Here the question is at what strain along [100] under uniaxial stress the minimum direct gap of AlGa3InN5 (Cm) comes to 1.322 eV within 0.010 eV, and it is answered by PBE calculations run in SIESTA. Only the settings 0, +1, +2 and +3 % were accessible in the calculations.

At 0 %, the initial value is 1.349 eV. Here the opening run sat at a limit of the range and came out too high. The search therefore turns to the remaining side, where +1 % gives 1.288 eV. Between the adjacent settings 0 % and +1 % the results enclose 1.322 eV without either lying within the tolerance. A linear estimate between them gives about +0.4 %. The closest of the computed results is 1.349 eV, obtained for 0 %.